The question addressed here is which biaxial strain in its plane gives Bi2Te2S (single layer) a minimum direct gap of 1.198 eV, with a tolerance of 0.010 eV. The answer is obtained from PBE+D4 calculations in VASP. Calculations are available only at the following settings: 0, +1, +2 and +4 %.

The first run, at 0 %, gives 1.230 eV. At the extreme setting used first, the computed value is too high. The remaining settings lie on a single side, and +2 % is taken next. It gives 1.113 eV.

A linear estimate based on the last two results places the target near +0.5 %. The run is made at the closest available setting, +1 %, and yields 1.172 eV. No available setting reproduces 1.198 eV within the tolerance. The neighbouring settings 0 % and +1 % bracket the target, and the better of them, +1 %, gives 1.172 eV. A straight line through both results reaches the target at approximately +0.6 %.